We look for a maximum atomic spin moment of 3.70 μB, within 0.04 μB, among 9 crystals with the Heusler structure that contain nickel. Each candidate is calculated in turn with r2SCAN in VASP.

From previous calculations, the volumes per atom of the candidates are:

```json
[
  {"candidate": "MnNi2Sb", "volume per atom (Å³)": 13.7},
  {"candidate": "MnAlNi2", "volume per atom (Å³)": 12.0},
  {"candidate": "MnInNi2", "volume per atom (Å³)": 13.7},
  {"candidate": "FeNi2Si", "volume per atom (Å³)": 11.0},
  {"candidate": "MnNi2Si", "volume per atom (Å³)": 11.4},
  {"candidate": "Al2CoNi", "volume per atom (Å³)": 11.7},
  {"candidate": "MnNi2Sn", "volume per atom (Å³)": 13.6},
  {"candidate": "Dy2NiIr", "volume per atom (Å³)": 19.3},
  {"candidate": "MnGaNi2", "volume per atom (Å³)": 12.0}
]
```

The choice is guided by a trend seen earlier for crystals with the Heusler structure that contain nickel. Those with a larger volume per atom mostly show a larger maximum atomic spin moment. Candidate 1 is MnNi2Sb. The calculation gives 3.90 μB. Since the value lies above the target, we take MnAlNi2, whose volume per atom is smaller at 12.0 Å³. Its result is 3.71 μB. Since this lies within the tolerance, the search ends with this crystal.